### Finding the thickness of a film with (11-20) faces that gives ZnHgTeSe (P3m1) a target electron affinity

We look for the thickness of a film with (11-20) faces that brings the electron affinity of ZnHgTeSe (P3m1) to 4.1 eV, with a tolerance of 0.1 eV. Each run uses PBEsol+D3(BJ) in GPAW 26.7.0. A separate r2SCAN relaxation fixed the crystal structures before this step. For this task, you pick your runs from 6.5, 8.6, 10.8 and 12.9 Å and from nothing else.

At 8.6 Å, the first calculation yields 4.4 eV. The value is above the target. A single run gives no direction, so you try 12.9 Å next and get 4.6 eV.

The value moved away from the target. You switch to 6.5 Å on the other side and get 4.2 eV. That meets the target within the tolerance. The search ends here, after three runs.